### Biaxial strain in the (001) plane as a control parameter for the mean nearest-neighbour distance of LaAlO3 (cubic perovskite)

Calculations at the LAK level with VASP 6.6.1 were used to find the biaxial strain in the (001) plane for which the mean nearest-neighbour distance of LaAlO3 (cubic perovskite) equals 2.0614 Å to within 0.0010 Å. The available settings are restricted to -0.5, 0, +0.5 and +1 %.

A value of 2.0640 Å resulted from the initial run at 0 %. The value obtained so far was too high. Since stretching a crystal usually moves its atoms apart, the search moved to −0.5 %, which gave 2.0570 Å. The search ends without a suitable setting. The target of 2.0614 Å lies between the results for the neighbouring settings −0.5 % and 0 %, but neither of them is within the tolerance. The closest result, 2.0640 Å, is obtained with 0 %. Linear interpolation between the two results places the target at approximately −0.19 %.